The task is to find a biaxial strain in the (001) plane for W2MoS6 (Cm). At that biaxial strain in the (001) plane, the density should be 6.86 g/cm³, within 0.02 g/cm³. Calculations with CHGNet 0.3.0+D3(BJ) in the chgnet package answer this. The settings at which a calculation may be performed are restricted to -1.2, 0, +1.2 and +2.4 %.

A first calculation at +1.2 % gives 6.76 g/cm³. So far the result was too low. It is known that stretching a crystal usually lowers its density. That pointed to 0 % as the next setting. The run gave 6.87 g/cm³. This is within the tolerance. The search ends here. The runs can be interpolated. They place the exact value of 6.86 g/cm³ near +0.11 %.